Among 9 films that contain molybdenum, the question is which has a surface energy of 2.18 J/m², within 0.10 J/m². To answer it, candidates are calculated in turn with PET-OMAD-S in UPET 0.3.1.

Values of the mean nearest-neighbour distance for all candidates, known from earlier calculations, are given here.

| candidate | crystal structure | film | mean nearest-neighbour distance (Å) |
|---|---|---|---|
| MoGe2(110) | I4/mmm | 11.8 Å | 2.6103 |
| NbMoN2(11-20) | P-6m2 | 4.4 Å | 2.0058 |
| WMoC2(100) | Imm2 | 7.3 Å | 2.0983 |
| W5Mo2(100) | Fmmm | 7.9 Å | 2.5745 |
| Ti2Mo3(100) | C2/m | 19.0 Å | 2.6149 |
| TaMoN2(11-20) | P3m1 | 7.7 Å | 1.9714 |
| MoPbO4(001) | I4_1/a | 6.2 Å | 1.8926 |
| ZrMoN2(11-20) | P-6m2 | 7.3 Å | 2.0980 |
| WMoSi4(100) | Cmmm | 9.1 Å | 2.5319 |

Within films that contain molybdenum, the surface energy has mostly been higher where the mean nearest-neighbour distance is larger, according to earlier results. This rule, limited to films that contain molybdenum, steers the choice of candidates.

1. The first calculation, for MoGe2(110), gives a surface energy of 1.61 J/m².
2. Because this is too low, we try Ti2Mo3(100), which has a larger mean nearest-neighbour distance (2.6149 Å), and obtain 2.27 J/m².

This is close enough to 2.18 J/m², so this crystal is the answer to the search.